In this example we search for a value of the pressure. At that value, the lattice parameter c of Bi2Se3 (R-3m) should be 27.15 Å, give or take 0.06 Å. We use PBE+D3(BJ) in GPAW 26.7.0 for every run. Keep in mind that only a few settings are available. They are 0, 1.5, 3 and 6 GPa.

First we try 0 GPa. We obtain 28.38 Å. The current value is too high. Here the physics helps, since pressure usually shortens the lattice parameters. The next setting is therefore 1.5 GPa. It gives 27.88 Å.

A linear estimate from the last two runs points to about 3.7 GPa. We cannot use that exact value. The closest setting is 3 GPa, and it gives 27.55 Å. Let us use a straight line through the last two results. It suggests about 4.8 GPa. The closest setting we can run is 6 GPa. The result there is 27.11 Å. This value lies within the tolerance. The search ends after four runs.

Here are all the runs from this text, one per row, in the order they were made.

| pressure (GPa) | c (Å) |
|---|---|
| 0 | 28.38 |
| 1.5 | 27.88 |
| 3 | 27.55 |
| 6 | 27.11 |